## The biaxial strain in the (001) plane that gives Mg2SO (P4/mmm) a chosen in-plane stress

At which biaxial strain in the (001) plane does the in-plane stress of Mg2SO (P4/mmm) reach 1.16 GPa? A deviation of 0.20 GPa is allowed. The runs use PET-MAD-S 1.6+D3(BJ) in UPET. The settings at which a calculation may be performed are restricted to -1, -0.5, +0.5 and +1 %.

Start at −0.5 %. The result is −1.21 GPa. So far the result was too low. It is known that more stretching needs more tensile stress. That pointed to +0.5 % as the next setting. The run gave 1.09 GPa. This is within the tolerance. The search ends here.